This section follows a search among 8 crystals of space group Immm for a band gap of 3.446 eV, within 0.070 eV, in which the candidates are calculated one at a time with AM05 in VASP. All structures had first been relaxed with PBE, and the present calculations were carried out on these relaxed structures.

What is known in advance is the mean atomic mass of each candidate, set out below.

```
candidate	mean atomic mass (u)
WSiGe2O8	40.4
YSc4N5	33.9
Si3GeO8	23.7
Ni2Pd	74.6
SiGe2SnO8	35.0
YGa4N5	43.8
YAl4N5	26.7
YIn4N5	61.8
```

Earlier results for crystals of space group Immm show that those with a higher mean atomic mass mostly have a smaller band gap. This guides the choice among the candidates.

1. Taking Ni2Pd as the first candidate, we obtain a band gap of 0.000 eV.
2. Since the result falls short of the target, we turn to a lower mean atomic mass and take YAl4N5, with 26.7 u, which gives 1.488 eV.
3. The value is below the target, and the next candidate is therefore Si3GeO8, whose mean atomic mass of 23.7 u is lower. Its result is 3.407 eV.

The search is complete with Si3GeO8, whose value of 3.407 eV is close enough to 3.446 eV.